At which biaxial strain in the (0001) plane does the maximum zone-centre phonon frequency without LO shift of GaAs (wurtzite) come to 268.3 cm⁻¹, within 0.7 cm⁻¹? We determine this with PBEsol in VASP 6.6.1. Only the settings -1.5, -0.75, 0, +0.75 and +1.5 % are open to calculation.

At 0 %, the first run yields 264.4 cm⁻¹. The value is too low. With only one run we cannot tell the direction, so we try -0.75 % as well and obtain 268.6 cm⁻¹. This is close enough to the target of 268.3 cm⁻¹, which ends the search after two runs.